To identify which of 15 crystals of space group P-62m that contain tellurium reaches a volume per atom of 26.92 Å³ within 0.40 Å³, the volume per atom is calculated candidate by candidate with r2SCAN as implemented in VASP 6.6.1.

The following table gives the mean atomic mass of every candidate, which is known in advance.

```
candidate  mean atomic mass (u)
Na2V3TeS6                 43.23
Sc6FeTe2                  64.53
K5NaTe3                   66.81
Zr6GaTe2                  96.92
V3Ag2TeS6                 57.38
Zr6VTe2                   94.83
HfTiTe2                  120.39
V3Cu2TeS6                 49.99
Lu5Sc3Te                 126.37
Zr6FeTe2                  95.38
Lu3Sc5Te                  97.48
Lu8Te                    169.71
Sc8Te                     54.14
Sc6VTe2                   63.99
Sc6GaTe2                  66.07
```

Earlier results indicate that, within crystals of space group P-62m that contain tellurium, the volume per atom mostly rises with the mean atomic mass: those with a higher mean atomic mass have a larger volume per atom. The search was directed on this basis.

1. A value of 26.03 Å³ is found for the first candidate, Lu3Sc5Te.
2. This result is too low, so a crystal with a higher mean atomic mass is taken next: HfTiTe2, with a mean atomic mass of 120.39 u. It gives 22.48 Å³.
3. Contrary to expectation, the calculation of HfTiTe2 moves the result away from the target. The mean atomic mass is thus not all that counts, and the search is continued. To raise the result, a crystal with a higher mean atomic mass is selected: Lu5Sc3Te (126.37 u). Its calculation yields 27.15 Å³.

This crystal meets the target within the tolerance and is thus the one being looked for.